## Matching a set electron affinity among films with (100) faces

Among 13 films with (100) faces, one with an electron affinity of 4.193 eV, within 0.090 eV, is sought. Each candidate gets its own r2SCAN calculation in VASP.

From earlier calculations, band gap for each candidate is as follows.

\begin{tabular}{lrrr}
\hline
candidate & crystal structure & film & band gap (eV) \\
\hline
Ag3PS4(100) & Pmn2\_1 & 15.1 Å & 2.006 \\
AlInTl2Se4(100) & I-42m & 4.0 Å & 1.396 \\
BaH2(100) & Pnma & 13.3 Å & 3.247 \\
In2AsN(100) & Pmn2\_1 & 7.8 Å & 1.023 \\
Zn3TeSeS(100) & Imm2 & 6.1 Å & 1.966 \\
Al2AsP(100) & Pmn2\_1 & 9.8 Å & 2.121 \\
ZnHg2TeS2(100) & Imm2 & 6.4 Å & 1.517 \\
AlGa2SbAs2(100) & I-4m2 & 4.1 Å & 1.355 \\
Cd5Se2S3(100) & I-4m2 & 4.2 Å & 2.281 \\
SiC(100) & C2/m & 14.9 Å & 0.773 \\
BaZrO3(100) & I4/mcm & 11.9 Å & 4.033 \\
NbCrO4(100) & I-4m2 & 3.9 Å & 1.693 \\
SrBiClO2(100) & Cmcm & 11.4 Å & 2.064 \\
\hline
\end{tabular}

Earlier results for films with (100) faces show that those with a larger band gap mostly have a smaller electron affinity. This guides the choice.

The search begins with Ag3PS4(100), whose electron affinity is 3.753 eV. To raise the result, the next crystal has a smaller band gap: ZnHg2TeS2(100), at 1.517 eV. Its calculation gives 4.228 eV. That matches the target of 4.193 eV within the tolerance. Search done after two runs.